# The density of crystals that contain titanium: a screening study

PBE calculations in VASP 6.6.1, done one candidate at a time, are used to find which of 12 crystals that contain titanium has a density within 0.300 g/cm³ of 11.829 g/cm³.

For all candidates, the mean atomic mass is known in advance:

```
candidate   structure  mean atomic mass (u)
SrHfTiPbO6       Pmmm                 61.72
ZrTi2Pb3O9     P4/mmm                 63.50
Ti2MnB6          R-3m                 23.95
HfTiS4           Cmmm                 59.10
Hf2TiMoO8        P2/m                 52.40
Ti2TaAlRu4     P4/mmm                 88.49
Hf3TiN4          R-3m                 79.92
TiNb3           Fm-3m                 81.65
Cs2TiCl6        Fm-3m                 58.49
TiTa2IrO8        Imm2                 60.83
TiW            P4/mmm                115.85
TiGeO3           P4mm                 33.70
```

For crystals that contain titanium, earlier results suggest that the density is mostly higher where the mean atomic mass is higher. We use this as a guide.

1. We start with ZrTi2Pb3O9, which gives 7.939 g/cm³.
2. This is too low, so we move to a crystal with a higher mean atomic mass: Ti2TaAlRu4, with 88.49 u. It gives 9.983 g/cm³.
3. We next take TiW, whose mean atomic mass of 115.85 u is closest to the linear estimate of 111.06 u from the last two results. It gives 11.732 g/cm³.

This crystal meets the target within the tolerance, and no further candidates need to be checked.